At what pressure does the density of Sb (Pm-3m) come to 6.756 g/cm³ (within 0.009 g/cm³)? To find out, we ran RPBE calculations in VASP 6.6.1. The available settings are 0, 0.5, 1 and 1.5 GPa, and no others can be run.

Our first run is at 0 GPa, with a result of 6.564 g/cm³. Running 1 GPa next gives 6.692 g/cm³. The choice of side comes from the fact that pressure raises the density, and the value before it was too low. A straight line through the last two runs reaches the target at about 1.50 GPa. The nearest available setting is 1.5 GPa, which gives 6.753 g/cm³. This falls inside the tolerance, so the search is finished.